The aim was to find the biaxial strain in the (100) plane at which the volume per atom of Ni3PtSi4 (Pm) came to 12.96 Å³, within 0.01 Å³. The runs used PET-OMat-S in UPET 0.3.1. Only a fixed set of settings was available for the simulations: -1.5, -1, -0.5 and 0 %.

At −1.5 %, the starting point, the result was 12.80 Å³. The value so far was too low. Since stretching a crystal usually gives it more volume, the next run used −0.5 %, which gave 12.91 Å³. Fitting a straight line to the last two runs gave an estimate of about −0.05 %. The closest available setting was 0 %, and it yielded 12.97 Å³. This matched 12.96 Å³ closely enough, and the search was complete.